Among 12 crystals that contain nitrogen, the one with a formation energy of -0.923 eV/atom, within 0.040 eV/atom, is sought. The formation energy is calculated with rev-vdW-DF2 in Quantum ESPRESSO for one candidate at a time.

The following table gives the known mean atomic mass of every candidate.

```
candidate  structure  mean atomic mass (u)
AgBiHN           R3m                    83
InBN2           Amm2                    38
InB2N3          P3m1                    30
Ga3B3AsN5       P3m1                    32
CuAgGe4N6       Amm2                    45
BSbN2           Cmm2                    40
GaB7N8          Imm2                    16
InAlN2          Pmma                    42
GaB5P3N3        P3m1                    22
AlPN2           Pmma                    21
B3SbN4            Pm                    26
ZnSiN2         P-6m2                    30
```

For crystals that contain nitrogen, it is known from earlier results that a higher mean atomic mass is mostly accompanied by a higher formation energy. This trend is used to select the next candidate.

The calculation of ZnSiN2 is carried out first and gives 0.387 eV/atom.

A lower mean atomic mass is sought in the next candidate because the last result lies above the target. This leads to GaB7N8, with 16 u, which gives -0.937 eV/atom.

The search ends here, since this crystal reaches the target of -0.923 eV/atom within the tolerance after two runs.